Calculations at the PET-MAD-S 1.6 level in UPET 0.3.1 were used to locate the share of Sb replaced by As at which GaSb (zinc blende) attains a transverse speed of sound of 2.67 km/s, to within 0.03 km/s. Runs can be carried out only at 0, 25, 50, 75 and 100 %, with no intermediate settings.

The search starts at 100 % with a result of 2.78 km/s.
With the first run placed at one end of the range of settings and its result too high, all remaining candidates lie on a single side. Among them, 50 % comes next, and it gives 2.54 km/s.
According to a linear estimate from the last two runs, the target is reached at about 77 %. At 75 %, the closest available setting, we find 2.67 km/s.
The value is within the tolerance, which ends the search.

Each of the runs mentioned above appears in the table below, which preserves the order of execution.

```
share replaced (%),transverse speed of sound (km/s)
100,2.78
50,2.54
75,2.67
```